We are looking for a crystal among 8 crystals of space group Pm-3m that contain bromine whose band gap is 4.292 eV to within 0.200 eV. The band gap is calculated for one candidate after another, using PBE in SIESTA. The table below lists the formation energy for each candidate, taken from earlier calculations.

| candidate | formation energy (eV/atom) |
|---|---|
| Ag4Br3Cl | -0.4675 |
| K4HBr3 | -1.5403 |
| Cu4Br3Cl | -0.2108 |
| Li4IBr3 | -1.7345 |
| K4H3Br | -0.6660 |
| La3GaBr3 | -1.5287 |
| Na4BrF3 | -2.3815 |
| GaBi3Br3 | -0.2948 |

To choose among the candidates, we relied on a trend seen in earlier results for crystals of space group Pm-3m that contain bromine: a higher formation energy mostly goes with a smaller band gap.

We begin the search with Na4BrF3 and obtain a band gap of 4.941 eV. The result is above the target. Following the rule of thumb, we turn to a higher formation energy and try K4HBr3 (-1.5403 eV/atom), which gives 3.331 eV. The result is below the target. Following the rule of thumb, we turn to a lower formation energy and try Li4IBr3 (-1.7345 eV/atom), which gives 4.750 eV. At this point the search comes to an end. The rule and the results so far call for a formation energy between -1.7345 eV/atom and -1.5403 eV/atom, but every candidate still untried lies outside that range. The closest value obtained was 4.750 eV, for Li4IBr3.